Which strain along [010] under uniaxial stress gives AlCuAgPt (Pmmm) a Fermi velocity of 7.01 ×10⁵ m/s, within 0.02 ×10⁵ m/s? Each run is a PBEsol calculation in GPAW 26.7.0. Runs are limited to -1.6, -0.8, 0, +0.8 and +1.6 %.

Initial setting 0 % gives 6.92 ×10⁵ m/s. Too low. One run does not show which way to go, so a second run is made at +0.8 %: 7.02 ×10⁵ m/s. This is within the tolerance, so the search ends.